Among 12 crystals that contain palladium, we look for a shear modulus of 15.96 GPa, within 2.00 GPa, by computing one candidate at a time with PET-OMat-S in UPET. We list the volume per atom of all candidates, taken from earlier calculations, in the table below.

```
candidate     structure  volume per atom (Å³)
Fe3Ni4Pd2Pt3       Pmm2                 13.14
BaPd2AsP           P4mm                 21.96
Ni3PdSi2Sn2          Pm                 15.64
Co2NiPd            Pmmm                 12.11
PdPb          NiAs type                 22.81
CoPd2RuSi8         R-3m                 15.03
Ni3Pd3C2             C2                 11.62
Pd2GePb          Pmn2_1                 19.30
Ni3PdGe4             Pm                 14.42
NiAuPd2            P3m1                 15.01
Ni2Pd4SiGe2          Pm                 14.23
Al4NiPd          P4/mmm                 16.34
```

The choice of candidates follows a trend seen in earlier results for crystals that contain palladium. In these, a larger volume per atom usually comes with a lower shear modulus.

1. Our first calculation, for Fe3Ni4Pd2Pt3, gives 82.74 GPa.
2. The result lies above the target, which points to PdPb with its larger volume per atom of 22.81 Å³. It yields 16.61 GPa.

This crystal fulfils the criterion, which concludes the search.